**Screening crystals of four elements by shear modulus**

Among 15 crystals of four elements, which one reaches a shear modulus of 33 GPa within 1 GPa? The shear modulus is calculated for a single candidate at a time, using optB88-vdW in CP2K.

Earlier calculations provide the mean nearest-neighbour distance of every candidate. We collect them in the following table.

```
candidate   structure  mean nearest-neighbour distance (Å)
AlGaSbP          Pmm2                                2.496
AlInSbAs         P3m1                                2.593
NbWMo2S8        P-6m2                                2.439
WMoTe2Se2       P-6m2                                2.663
Ba2TiSnO6       Fm-3m                                2.193
GeSn2Te2Se      P-3m1                                3.079
BiSbTeSe2         R3m                                2.972
HgSiPN           P3m1                                2.001
CsSnI2Cl       P4/mmm                                3.224
HfSn3SeS7          Pm                                2.594
GeSb2Te2S2        R3m                                2.861
AlGaInAs3        P3m1                                2.524
ZrWTe2S2        P-6m2                                2.719
WMoSe2S2         P3m1                                2.472
AlInAsP          P3m1                                2.504
```

Within crystals of four elements, earlier results show the mean nearest-neighbour distances and shear moduli mostly moving in opposite directions, with a larger mean nearest-neighbour distance usually meaning a lower shear modulus. This is what guides our choice.

The first candidate is WMoTe2Se2, and its shear modulus comes out as 28 GPa. To bring the result up, we choose HfSn3SeS7, whose mean nearest-neighbour distance is smaller at 2.594 Å. The calculation gives 20 GPa. For HfSn3SeS7 the result moved the wrong way, against the rule of thumb, which shows that the mean nearest-neighbour distance does not settle everything. The search continues. To bring the result up, we choose NbWMo2S8, whose mean nearest-neighbour distance is smaller at 2.439 Å. The calculation gives 36 GPa. From the last two results, a straight line reaches the target at a mean nearest-neighbour distance of about 2.468 Å. We take WMoSe2S2 (2.472 Å), the nearest remaining candidate, and get 35 GPa. To bring the result down, we choose AlGaSbP, whose mean nearest-neighbour distance is larger at 2.496 Å. The calculation gives 37 GPa. AlGaSbP takes us further from the target, which the rule of thumb does not predict. The mean nearest-neighbour distance alone does not decide the outcome, so the search goes on. To bring the result down, we choose AlGaInAs3, whose mean nearest-neighbour distance is larger at 2.524 Å. The calculation gives 33 GPa. This is the crystal we were looking for, and the search ends here.